## On the pressure required for a chosen lattice parameter a in V2Se2S (P-3m1)

Using GPAW at the PBE+D3(BJ) level, we search for the pressure at which V2Se2S (P-3m1) attains a lattice parameter a of 3.49 Å, to within 0.01 Å. The settings considered here are limited to 0, 0.5, 1 and 2 GPa.

The search begins at 0 GPa, where the value is 3.68 Å. The result to date is too high. It is established that pressure usually shortens the lattice parameters, so the search continues with 0.5 GPa, for which a value of 3.62 Å is obtained.

A linear estimate from the two latest runs gives approximately 1.58 GPa. Running at the nearest available setting, 2 GPa, yields 3.49 Å. This value meets the target within the tolerance, and no further calculations are required.